## Finding the right strain along [100] under uniaxial stress for a chosen volume per atom in Ge2SnPb (P-4m2)

The question is simple: for which strain along [100] under uniaxial stress does the volume per atom of Ge2SnPb (P-4m2) come to 31.722 Å³, within a margin of 0.020 Å³? Calculations with PBE in GPAW supply the answer. The choice is limited, as the calculations can be carried out only at -0.75, 0, +0.75 and +1.5 %.

We begin at 0 %, which yields 31.490 Å³.
Because stretching a crystal usually gives it more volume, a value that is too low points towards +0.75 %. Running that setting yields 31.601 Å³.
The linear estimate from the two latest runs is about +1.57 %. Running at +1.5 %, the nearest possible setting, gives 31.716 Å³.
This falls within the tolerance of the target, and the search ends after three runs.